We seek the pressure at which Sr2HfTiO6 (P4/mmm) attains a band gap of 3.03 eV to within 0.01 eV, determining it through r2SCAN calculations in VASP 6.6.1. Structural relaxation preceded the calculations and was performed with PBEsol. It should be kept in mind that the available settings are limited to 0, 4, 8 and 12 GPa.

The first run, at 4 GPa, gives 2.98 eV.

The result falls short of the target, but one run alone does not reveal which way to move, so a further calculation at 8 GPa follows and gives 3.03 eV.

Since this meets the target of 3.03 eV within the tolerance, the search ended here, having required two runs in all.